A screen of crystals that contain magnesium for a chosen Debye temperature

We have 13 crystals that contain magnesium. We want one whose Debye temperature is 433.35 K, give or take 20.00 K. The Debye temperature comes from PBEsol+D3 calculations in SIESTA 5.4.2, one crystal after another. Earlier calculations give the mean nearest-neighbour distance of each candidate:

| candidate | mean nearest-neighbour distance (Å) |
|---|---|
| MgHgTeSe (Pmm2) | 2.651 |
| Mg4SeO3 (Pm-3m) | 2.323 |
| MgBe2As2 (P-3m1) | 2.362 |
| MgCdSe2 (R3m) | 2.582 |
| MgCd3Se2S2 (P3m1) | 2.512 |
| SrMgSe2 (R-3m) | 2.848 |
| MgO (zinc blende) | 1.988 |
| MgCdTe2 (R3m) | 2.782 |
| MgCdGe2P4 (I-4) | 2.383 |
| Mg2HgTe2Se (I-4m2) | 2.690 |
| MgZnSe2 (P3m1) | 2.478 |
| MgGeN2 (P3m1) | 1.885 |
| MgBe2N2 (P-3m1) | 1.845 |

Earlier results for crystals that contain magnesium show that a larger mean nearest-neighbour distance mostly goes with a lower Debye temperature. This guides the choice. We start with MgCdSe2. The result is 193.85 K. The result is below the target. Next: a crystal with a smaller mean nearest-neighbour distance, namely Mg4SeO3 (2.323 Å). Result: 668.41 K. A straight line through the last two results reaches the target at a mean nearest-neighbour distance near 2.451 Å. The closest candidate still left is MgZnSe2 (2.478 Å), which gives 217.20 K. A straight line through the last two results puts the target at a mean nearest-neighbour distance of about 2.404 Å. Of the remaining candidates, MgCdGe2P4 comes nearest (2.383 Å). It gives 347.72 K. From a straight line through the two most recent points, a mean nearest-neighbour distance of about 2.321 Å is expected to meet the target. Among those left, MgBe2As2 (2.362 Å) is nearest, and its result is 420.99 K. This crystal meets the target of 433.35 K. The search ends after five runs.